Calculations with PBE in VASP 6.6.1 serve to find the pressure that brings the maximum zone-centre phonon frequency without LO shift of HfTiO4 (I-4m2) to 686.6 cm⁻¹, to within 4.0 cm⁻¹. Calculations are available only at 0, 5, 10 and 15 GPa, so the answer must be chosen from these settings.

In the first run, at 10 GPa, the value obtained is 711.7 cm⁻¹. The value is above the target. As a single point gives no direction, the next run is at 5 GPa, which yields 687.8 cm⁻¹. This meets the target of 686.6 cm⁻¹ within the tolerance, and no further runs are needed.